**Picking out one of the crystals that contain titanium by its formation energy**

Goal: find, among 10 crystals that contain titanium, a crystal with a formation energy of -2.37 eV/atom, within 0.09 eV/atom. We run PBE in the unnamed plane-wave code on one candidate at a time.

Earlier calculations give us the mean nearest-neighbour distance for each candidate, listed here:

| candidate | structure | mean nearest-neighbour distance (Å) |
|---|---|---|
| TiNi2MoSi4 | P2/m | 2.41 |
| HfTiSi | P6_3/mmc | 2.69 |
| Ti3Al8 | C2/m | 2.73 |
| TiV4Si3 | I4/mcm | 2.47 |
| Ti2NiPdSi2 | P2_1/m | 2.43 |
| Mg4Ti2SiGeO12 | R3 | 1.90 |
| TiRuPb2O6 | Pmm2 | 2.07 |
| Sr3Ti2SnO9 | P4/mmm | 2.14 |
| TiW2 | Cmmm | 2.71 |
| Ti2MnFe | P4/mmm | 2.57 |

So to pick the next candidate, we lean on what earlier results show for crystals that contain titanium: those with a larger mean nearest-neighbour distance mostly have a higher formation energy. First up is TiNi2MoSi4: -0.40 eV/atom. Since the result is above the target, we pick Mg4Ti2SiGeO12 with its smaller mean nearest-neighbour distance of 1.90 Å. That gives -2.64 eV/atom. Since the result is below the target, we pick TiRuPb2O6 with its larger mean nearest-neighbour distance of 2.07 Å. That gives -1.60 eV/atom. Think of it as a window on mean nearest-neighbour distance, from 1.90 Å up to 2.07 Å. The results so far, together with the rule behind the search, say the crystal for -2.37 eV/atom belongs in there. No candidate we still have untried is inside the window. Mg4Ti2SiGeO12 is the closest, with -2.64 eV/atom.